The goal here is to find, among 9 films with (010) faces, one with an ionisation energy of 6.325 eV, within 0.060 eV. Candidates were calculated one after another with HSE06@PBE in GPAW. Be aware that the structures were not relaxed with the same method. The relaxation was done earlier with r2SCAN.

Previous calculations already provide the band gap for all candidates. They are collected in the table.

\begin{tabular}{lrrr}
\hline
candidate & crystal structure & film & band gap (eV) \\
\hline
Li3AlGa2Se3S3(010) & Cm & 11.0 Å & 3.0 \\
NaHO(010) & P2\_1/m & 6.8 Å & 4.3 \\
In3AsP2(010) & Imm2 & 6.3 Å & 1.0 \\
Al4SbAs3(010) & Cm & 4.1 Å & 2.5 \\
YGaIn2N4(010) & Cm & 8.9 Å & 1.6 \\
PbSO3(010) & P2\_1/m & 5.3 Å & 4.4 \\
Al3Ga3Sb2As4(010) & Cm & 18.8 Å & 1.2 \\
SrSO3(010) & P2\_1/m & 5.3 Å & 5.4 \\
GaAlAs2(010) & Cm & 8.0 Å & 2.3 \\
\hline
\end{tabular}

The choice is guided by earlier results for films with (010) faces. In these, crystals with a larger band gap mostly also have a higher ionisation energy. First in line is Al4SbAs3(010). Its ionisation energy is 5.914 eV. Too low, so we looked for a larger band gap. The choice is Li3AlGa2Se3S3(010), whose band gap is 3.0 eV, and the result is 6.345 eV. At 6.345 eV, the Li3AlGa2Se3S3(010) result meets the target, and two runs were needed in all.